We search 10 crystals that contain indium for one with a minimum direct gap of 0.63 eV within 0.04 eV, calculating the minimum direct gap with PBE in VASP for one candidate at a time.

The table collects the mean atomic mass of the candidates, which we know before starting.

<table>
<tr><th>candidate</th><th>structure</th><th>mean atomic mass (u)</th></tr>
<tr><td>YIn4N5</td><td>I4/m</td><td>61.82</td></tr>
<tr><td>InAgO2</td><td>P6_3/mmc</td><td>63.67</td></tr>
<tr><td>InCuPI</td><td>I2_12_12_1</td><td>84.06</td></tr>
<tr><td>Al2In2CdHgO8</td><td>Pm</td><td>51.76</td></tr>
<tr><td>Al3Ga3In2N8</td><td>Cm</td><td>39.49</td></tr>
<tr><td>YSc2InN4</td><td>I-4m2</td><td>43.71</td></tr>
<tr><td>YInTe3</td><td>Cc</td><td>117.31</td></tr>
<tr><td>Sc3GaIn2N6</td><td>R3</td><td>43.19</td></tr>
<tr><td>MgIn4CdSe8</td><td>F-43m</td><td>87.70</td></tr>
<tr><td>Al5InSb6</td><td>Cm</td><td>81.69</td></tr>
</table>

In earlier results for crystals that contain indium, the minimum direct gap is mostly smaller where the mean atomic mass is higher. This guides which candidate we examine next. The search begins with InCuPI, which yields 0.29 eV. Since the result is too low, the next candidate has a lower mean atomic mass. For YIn4N5 (61.82 u), we obtain 0.63 eV. This crystal is the one sought, and the search ends.